Our aim was to tune the biaxial strain in the (001) plane until the density of Zn2Hg2TeSeS2 (Pm) came within 0.005 g/cm³ of 6.342 g/cm³. All runs were done in VASP with PBE. Only the settings -1.5, -1, -0.5 and 0 % were possible for the runs.

The first run, at 0 %, gives 6.242 g/cm³.

Since stretching a crystal usually lowers its density and our value was too low, it made sense to try -1 % next. That run gave 6.308 g/cm³.

Drawing a straight line through the last two results puts the target near -1.52 %, so we ran the closest available setting, -1.5 %, and got 6.341 g/cm³.

That is within the tolerance, so the search stops here.